Sought: the pressure that brings the density of AlP (zinc blende) to 2.33 g/cm³, within 0.01 g/cm³. Each run uses GFN1-xTB in tblite. The choice is limited to 0, 1.5, 3 and 4.5 GPa, since calculations are possible at these settings and at no others.

A first run at 0 GPa yields 2.24 g/cm³. It is known that pressure raises the density. Because the current value is too low, the next run used 3 GPa and obtained 2.33 g/cm³. This is within the tolerance. The search is complete after two runs.